For TaWMo2C4 (P3m1), the pressure is sought at which the volume per atom comes to 10.56 Å³ within 0.01 Å³. The runs use MACE-MPA-0 in MACE. Calculations are available only at the following settings: 0, 1.5, 3 and 4.5 GPa.

The first run, at 0 GPa, gives 10.60 Å³. The value so far is too high. Since pressure lowers the volume per atom, the next run uses 3 GPa, which gives 10.52 Å³. A straight line through the last two runs reaches the target at about 1.5 GPa. The nearest available setting, 1.5 GPa, gives 10.56 Å³. With this value inside the tolerance, the search is complete after three runs.